### The band gap of YSc4InN6 (Cm) as a function of strain along [010] under uniaxial stress

Calculations with r2SCAN in VASP are used to answer one question: at which strain along [010] under uniaxial stress does YSc4InN6 (Cm) reach a band gap of 0.888 eV, within 0.002 eV? The available settings are limited to -4.5, -3, -1.5 and 0 %. Other settings cannot be computed.

The first run, at 0 %, gives 0.974 eV.
The first setting tried was the outermost one available. The value it produced was too high. Only one direction is left open. The next run uses -1.5 % and returns 0.933 eV.
Following the straight line through the last two runs leads to about -3.1 %. So the next run is at -3 %, which yields 0.893 eV.
The last step went the right way but not far enough. The next run goes further, to -4.5 %, and gives 0.888 eV.
That value is near enough to the target, so we stop after four runs.